This search targets a longitudinal speed of sound of 7.276 km/s, within 0.100 km/s, among 14 crystals of space group Cm. Each candidate is calculated separately with PET-MAD-S 1.6 in UPET. Below, each candidate is given with its volume per atom from prior calculations.

```json
[
  {"candidate": "Al2Ga3InN6", "volume per atom (Å³)": 11.70},
  {"candidate": "Al5SbAs3P", "volume per atom (Å³)": 23.61},
  {"candidate": "AlGa3P2N2", "volume per atom (Å³)": 15.55},
  {"candidate": "AlIn4Sb2As3", "volume per atom (Å³)": 29.63},
  {"candidate": "HfMoAs4", "volume per atom (Å³)": 18.56},
  {"candidate": "Al2GaIn2N5", "volume per atom (Å³)": 12.47},
  {"candidate": "Al2In4SbP5", "volume per atom (Å³)": 25.23},
  {"candidate": "Mg2ZnCdTe4", "volume per atom (Å³)": 32.65},
  {"candidate": "Li4La4SiGe5", "volume per atom (Å³)": 21.67},
  {"candidate": "Zr3HfTiN5", "volume per atom (Å³)": 11.58},
  {"candidate": "SiGe8Sn", "volume per atom (Å³)": 23.74},
  {"candidate": "Al3Ga2InP6", "volume per atom (Å³)": 21.22},
  {"candidate": "Si11Pb", "volume per atom (Å³)": 21.54},
  {"candidate": "AlInBSb3", "volume per atom (Å³)": 26.66}
]
```

Guided by earlier results for crystals of space group Cm, in which the longitudinal speed of sound is mostly lower where the volume per atom is larger, the search proceeds accordingly. The first candidate is Al2Ga3InN6, with a longitudinal speed of sound of 7.709 km/s. The result exceeds the target. We turn to Al2GaIn2N5, whose volume per atom is larger at 12.47 Å³, and obtain 7.305 km/s. The search ends with Al2GaIn2N5, whose result of 7.305 km/s matches 7.276 km/s after two runs.